The question is which biaxial strain in the (0001) plane gives Nb5MoC3N3 (P3m1) a mean nearest-neighbour distance of 2.1844 Å, within 0.0010 Å. It was answered by calculations with PBE in VASP. Calculations are available only at the following settings: -1.5, -0.75, 0, +0.75 and +1.5 %.

At +1.5 %, the starting point, the result is 2.2050 Å. The value so far is too high. Since stretching a crystal usually moves its atoms apart, the next setting to try is 0 %, which gives 2.1907 Å. From the last two runs, a linear estimate places the target at about −0.66 %. At −0.75 %, the closest available setting, the result is 2.1837 Å. The search is finished: the result lies within the tolerance, reached in three runs.

Each run discussed above appears in the table below, in the order it was performed.

```
strain (%)  mean nearest-neighbour distance (Å)
1.5                                      2.2050
0                                        2.1907
−0.75                                    2.1837
```